The question is which of 14 films with (10-10) faces that contain antimony has a surface energy equal to 2.379 J/m² to within 0.040 J/m². Candidates are calculated one after another with PBEsol, using VASP 6.6.1. Earlier calculations give the following values of mean nearest-neighbour distance for the candidates.

<table>
<tr><th>candidate</th><th>crystal structure</th><th>film</th><th>mean nearest-neighbour distance (Å)</th></tr>
<tr><td>Li6SbAs(10-10)</td><td>R-3m</td><td>3.9 Å</td><td>2.49</td></tr>
<tr><td>In3Sb2As(10-10)</td><td>P-3m1</td><td>3.5 Å</td><td>2.73</td></tr>
<tr><td>InSb(10-10)</td><td>wurtzite</td><td>8.0 Å</td><td>2.79</td></tr>
<tr><td>Al6SbAs5(10-10)</td><td>P31m</td><td>18.3 Å</td><td>2.46</td></tr>
<tr><td>CuAuSb2(10-10)</td><td>P-3m1</td><td>14.8 Å</td><td>2.64</td></tr>
<tr><td>CrSb(10-10)</td><td>NiAs type</td><td>10.3 Å</td><td>2.68</td></tr>
<tr><td>NaSnSb(10-10)</td><td>P6_3mc</td><td>3.7 Å</td><td>2.88</td></tr>
<tr><td>Hf3Sb2S3(10-10)</td><td>P-62m</td><td>12.5 Å</td><td>2.52</td></tr>
<tr><td>Na3Sb(10-10)</td><td>P6_3/mmc</td><td>9.2 Å</td><td>2.96</td></tr>
<tr><td>KMgSb(10-10)</td><td>P6_3mc</td><td>8.3 Å</td><td>2.95</td></tr>
<tr><td>SbTe(10-10)</td><td>P-3m1</td><td>12.4 Å</td><td>2.90</td></tr>
<tr><td>LiSbTe2(10-10)</td><td>P-3m1</td><td>3.7 Å</td><td>2.92</td></tr>
<tr><td>HfNi2Sb(10-10)</td><td>P6_3/mmc</td><td>3.6 Å</td><td>2.43</td></tr>
<tr><td>NiSb(10-10)</td><td>NiAs type</td><td>13.6 Å</td><td>2.53</td></tr>
</table>

The choice is guided by earlier results for films with (10-10) faces that contain antimony: in these, the surface energy is mostly lower where the mean nearest-neighbour distance is larger.

1. Starting with InSb(10-10), the calculation yields a surface energy of 0.371 J/m².
2. The value is too low. HfNi2Sb(10-10), with its smaller mean nearest-neighbour distance of 2.43 Å, is calculated next and yields 2.400 J/m².

The result agrees with the target of 2.379 J/m² within the tolerance. This crystal is therefore the one sought, found after two runs.